For a set of 9 crystals that contain tungsten, the task is to find one with a net spin moment per atom of 0.796 μB, within 0.020 μB. Candidates are calculated one by one with r2SCAN in VASP.

Earlier calculations give the following values of density of states near the Fermi level for the candidates.

```
candidate          DOS within 0.2 eV of the Fermi level (states/eV per atom)
Sr2FeWSe6 (Fm-3m)                                                        0.5
CoW (R-3m)                                                               0.8
Sr2CuWO6 (Fm-3m)                                                         0.2
TiAl3Co3W (R-3m)                                                         0.7
TaCrWN3 (P3m1)                                                           0.4
Ti2Cu5AgW2 (P4mm)                                                        0.4
Sr2FeWO6 (Fm-3m)                                                         0.2
Co3W (Cu3Au type)                                                        0.3
Co3Ni3PtW (P-4m2)                                                        0.8
```

For crystals that contain tungsten, earlier results show that a higher density of states near the Fermi level mostly goes with a larger net spin moment per atom, and the choice of candidates followed this trend.

The first calculation, for TaCrWN3, gives 0.351 μB.

This is too low, so a crystal with a higher density of states near the Fermi level is next: CoW, whose density of states near the Fermi level is 0.8 states/eV per atom. It gives 0.808 μB.

This crystal is therefore the one the search was looking for.